Our search covers 10 films that contain arsenic. The target is an ionisation energy of 5.65 eV with a tolerance of 0.04 eV. Each step is one calculation with LAK in VASP. The crystal structures were relaxed beforehand with LDA, a different method from the one used for these values.

Earlier calculations provide a useful starting point. The table lists the band gap of every candidate.

| candidate | crystal structure | film | band gap (eV) |
|---|---|---|---|
| AlAs(10-10) | – | 14 Å, As at the surface | 2.0 |
| AlBAs2(11-20) | R3m | 9.1 Å | 0.8 |
| AlIn2As2P(010) | Cm | 8.3 Å | 1.7 |
| Al2InSb2As(100) | I-4m2 | 8.6 Å | 0.9 |
| GaIn2As3(100) | I-4m2 | 8.3 Å | 1.3 |
| Al4SbAs3(10-10) | – | 14 Å, Sb at the surface | 1.1 |
| ZnGeAs2(110) | – | 8 Å, As at the surface | 0.6 |
| Al4As3P(10-10) | – | 14 Å, P at the surface | 2.2 |
| Al4As3N(10-10) | – | 14 Å, N at the surface | 1.7 |
| Zn2Ge2BiAs3(110) | – | 8 Å, Bi at the surface | 0.3 |

Among films that contain arsenic, a larger band gap has mostly gone with a higher ionisation energy in earlier results. This helps us decide which candidate to try.

1. We start the search with GaIn2As3(100) and obtain 5.13 eV.
2. The value is below the target. We therefore choose Al4As3P(10-10), which has a larger band gap of 2.2 eV, and obtain 5.82 eV.
3. Following the straight line through the last two results leads to a band gap near 2.0 eV. The best match left is AlAs(10-10), at 2.0 eV. Its value is 5.64 eV.

The result lies within the tolerance, so we have found the crystal we wanted after three runs.